The task is to pick, from 11 crystals of three elements, one with a band gap of 3.4 eV, allowing 0.1 eV either way. The band gap of each candidate is calculated with PBE in Quantum ESPRESSO, one at a time. Keep in mind that a different method, PBEsol, was used to relax the crystal structures before these calculations were done.

The mean atomic mass is already known for every candidate and is listed in the table below.

```
candidate  structure  mean atomic mass (u)
AuPdSn8         C222                   125
CdSO4         Pmn2_1                    35
ScNbO4          P2/c                    34
ZnNi3O4         R-3m                    38
Hf3Sn3N8        Imm2                    72
LaScO3          P3m1                    46
LaInO3          P3m1                    60
YIn3N4         Pm-3m                    61
TaNbO4          Cmmm                    56
CoIrSi2       P4/mmm                    77
Cd3Pb5O8        Imm2                    94
```

Earlier results for crystals of three elements show that those with a higher mean atomic mass mostly have a smaller band gap. We used this to guide our choice of candidates. Our first choice is Hf3Sn3N8, with a calculated band gap of 1.2 eV. We need to bring the value up, so the next crystal should have a lower mean atomic mass. We pick ScNbO4 (34 u) and get 3.6 eV. A linear estimate from the last two results points to a mean atomic mass of roughly 37 u. Among the crystals not yet calculated, ZnNi3O4 is nearest at 38 u, and we obtain 0.8 eV. Since we are below the target, we look for a lower mean atomic mass. For CdSO4 it is 35 u, and the result is 3.4 eV. This is the crystal we were looking for, so the search ends here after four runs.